At what biaxial strain in the (001) plane does the minimum direct gap of GaAs (zinc blende) come to 0.45 eV, give or take 0.03 eV? This search answers the question with r2SCAN calculations run in VASP. Runs are available at -1.5, 0, +1.5 and +3 % and at no other settings.

The first run, at 0 %, gives 0.94 eV. This is too high. With a single run we cannot tell which direction to move, so a second run is made at +1.5 %. It gives 0.70 eV. A straight line through the last two runs reaches the target at about +3.1 %. The nearest available setting is +3 %, which gives 0.46 eV. This is within the tolerance, so the search is complete.

Each of the runs above appears in the table below, in the order it was made.

| strain (%) | minimum direct gap (eV) |
|---|---|
| 0 | 0.94 |
| 1.5 | 0.70 |
| 3 | 0.46 |